# Finding the share of Sn replaced by Hf that gives GeSn5N8 (Pm) a set band gap

Which share of Sn replaced by Hf gives GeSn5N8 (Pm) a band gap of 1.247 eV, within 0.020 eV? Runs with PBE in the unnamed code settle it. The available settings are 20, 60, 80 and 100 %, and no others.

The run at 80 % comes first and returns 1.206 eV.

Too low. With a single point the direction is unknown, so we try 60 %, which gives 1.071 eV.

The result moved in the wrong direction. Going to the other side, at 100 %, gives 1.260 eV.

The result is close enough to 1.247 eV, and the search ends here.

Between the runs, interpolation gives about 95.2 % for a value of exactly 1.247 eV.